Target: an electron affinity of 3.09 eV, with a tolerance of 0.07 eV, from a pool of 12 films that contain carbon. We calculate candidates one by one with HSE06 in VASP 6.6.1. Structure relaxation was done first, with PBE, and the values here build on those structures.

Earlier calculations give the band gap of each candidate. The table below lists them.

```
candidate,crystal structure,film,band gap (eV)
Al4C3(11-20),R-3m,8.4 Å,1.662
ZrSiC2(11-20),P6_3mc,8.3 Å,1.698
Si3SnC4(11-20),P3m1,8.1 Å,0.948
Al2CS(11-20),R3m,5.2 Å,0.764
SiCO4(010),–,"8 Å, O at the surface",7.585
Si2TeC2O7(010),–,"8 Å, Te at the surface",2.569
TiC(110),zinc blende,11.7 Å,0.815
SnC(11-20),wurtzite,"7.2 Å, H-capped",3.418
Al2CO(010),Ima2,7.8 Å,1.498
In2CS(11-20),R3m,7.7 Å,1.167
SiGeSn3C3(11-20),R3m,3.6 Å,0.477
SiC(110),zinc blende,"15.5 Å, H-capped",2.607
```

Earlier results for films that contain carbon show that those with a larger band gap mostly have a smaller electron affinity. We use this to choose the next candidate. Starting with In2CS(11-20), we get 4.13 eV. That is too high, so the next pick has a larger band gap: SnC(11-20), at 3.418 eV. It gives 1.89 eV. The linear estimate from the last two results is a band gap of about 2.212 eV. Of those left, Si2TeC2O7(010) is nearest at 2.569 eV: 3.35 eV. Drawing a line through the last two points, the target sits near a band gap of 2.720 eV. SiC(110) comes closest with 2.607 eV and gives 3.08 eV. So this crystal is the one we were looking for.